Here is the question. At which biaxial strain in the (0001) plane does the density of Ti3SiC2 (P6_3/mmc) reach 4.51 g/cm³, within 0.01 g/cm³? We answer it with PBEsol calculations in VASP. There are runs at 0, +0.8, +1.6 and +2.4 %. Those are the only settings we can use.

The search begins at +0.8 %, which gives 4.56 g/cm³. The value came out too high. What we know is that stretching a crystal usually lowers its density. So +2.4 % is the sensible next step. It gives 4.46 g/cm³.

The last two runs define a straight line. That line reaches the target around +1.60 %. So we go to +1.6 %, which gives 4.51 g/cm³. This is close enough to 4.51 g/cm³. We are done, after three runs.